**The share of Ti replaced by Ta that gives Ti2ZnSi (Pmmm) a chosen lattice parameter b**

The task is to find a share of Ti replaced by Ta for Ti2ZnSi (Pmmm). At that share of Ti replaced by Ta, the lattice parameter b should be 3.8769 Å, within 0.0020 Å. Calculations with AM05 in SIESTA answer this. The settings at which a calculation may be performed are restricted to 0, 25, 50, 75 and 100 %.

The first result is 3.8647 Å. It comes from the run at 0 %.

The first run used a setting at one end of the range. Its result was too low. Only settings on one side remain. The next run uses 50 %. It gives 3.8897 Å.

A straight line through the last two runs reaches the target at about 24 %. The nearest available setting is 25 %. It gives 3.8776 Å.

The value is close enough to the target. No further runs are needed.